The task: among 14 crystals that contain gallium, find one with a bulk modulus of 83.5 GPa, give or take 6.0 GPa. Each candidate is calculated separately with PET-MAD-S 1.6, using UPET.

The table below lists the mean nearest-neighbour distance of each candidate, known from earlier calculations.

```
candidate   structure  mean nearest-neighbour distance (Å)
Ga3As2N        Cmc2_1                               2.1337
YGa2InN4         P2/m                               2.1762
Al2GaP3         I-4m2                               2.3666
GaIn6P7           R3m                               2.5109
Al2GaSbAs2      I-4m2                               2.5093
GaInSb2          P3m1                               2.7060
GaInP2           P3m1                               2.4118
GaInBiSb          R3m                               2.7710
AlGa2AsP2        P3m1                               2.3815
GaAlN2            R3m                               1.9041
GaIn2Sb2As       P3m1                               2.6566
Al2GaIn2P5        R3m                               2.3995
Ga2InP3          P3m1                               2.3865
Al2Ga3InN6       P31m                               1.9301
```

This trend holds for crystals that contain gallium in earlier results: a larger mean nearest-neighbour distance mostly comes with a lower bulk modulus. It helps us decide which candidate to try. First up is Al2GaSbAs2, with a result of 61.1 GPa. Since the result is too low, Al2GaIn2P5 comes next. Its mean nearest-neighbour distance of 2.3995 Å is smaller. The calculation gives 72.8 GPa. The last two results define a straight line that meets the target at a mean nearest-neighbour distance of around 2.2991 Å. The nearest remaining crystal is Al2GaP3 (2.3666 Å), which gives 79.5 GPa. This crystal fits the target, and the search is done.